Among 16 crystals of space group P3m1, I'm looking for one whose maximum zone-centre phonon frequency without LO shift comes to 330 cm⁻¹, within 20 cm⁻¹. Method: PBEsol in SIESTA, one candidate per run. The table lists the volume per atom of each candidate, known from previous calculations.

| candidate | volume per atom (Å³) |
|---|---|
| GaInSb2 | 32.1 |
| AlGaInAs3 | 25.1 |
| AlGaSbAs | 26.1 |
| LaLuO3 | 14.3 |
| AlGaPN | 15.2 |
| HfSiC2 | 13.0 |
| AlGa2SbP2 | 23.2 |
| ScAgS2 | 20.1 |
| GaIn2SbAs2 | 28.7 |
| Al3AsP2 | 21.5 |
| Zn3Te2Se | 25.9 |
| CdPbSe2 | 33.2 |
| Hg4Se3S | 28.4 |
| MgCdHgTe3 | 34.4 |
| MgGeN2 | 12.3 |
| GaAlSb2 | 29.3 |

Past results on crystals of space group P3m1 point one way. A larger volume per atom usually comes with a lower maximum zone-centre phonon frequency without LO shift, and that helps decide what to try. Candidate 1 is AlGaInAs3, with a maximum zone-centre phonon frequency without LO shift of 356 cm⁻¹. That's too high, so next is a crystal with a larger volume per atom: AlGaSbAs, at 26.1 Å³. It gives 327 cm⁻¹. This crystal fits the target of 330 cm⁻¹. The search ends here.